Which of 9 tin-doped crystals that contain oxygen has a substitution energy of 0.9 eV, within 0.2 eV? To answer this, candidates are calculated one after another with PET-OMat-S in UPET.

Values of change in volume per atom from earlier calculations are collected for all candidates in the following table.

```
candidate,crystal structure,defect,change in volume (%)
LaYAl2O6,R32,"Sn-doped, cell of 40 atoms",2.97
AlGaIn2O6,P-6m2,"Sn-doped, cell of 30 atoms",0.83
ScAlGa2O6,R3,"Sn-doped, cell of 40 atoms",1.66
Na3BiO4,P2/c,"Sn-doped, cell of 32 atoms",-1.40
Ba2TaBiO6,R-3,"Sn-doped, cell of 40 atoms",-2.38
In2O3,R-3c,"Sn-doped, cell of 30 atoms",0.38
ScAlO3,R3c,"Sn-doped, cell of 40 atoms",3.24
ScInO3,R3c,"Sn-doped, cell of 40 atoms",-0.39
AlAsN2O,Cc,"Sn-doped, cell of 30 atoms",3.10
```

Earlier results for tin-doped crystals that contain oxygen show that those with a larger change in volume per atom mostly have a higher substitution energy. This was used to guide the choice of the next candidate. Starting with Sn-doped In2O3, the calculated substitution energy is 0.3 eV. The result is below the target, so we choose a crystal with a larger change in volume per atom, namely Sn-doped AlGaIn2O6 (0.83 %). It gives 0.8 eV. This is within the tolerance, and the search ended after two runs with this crystal.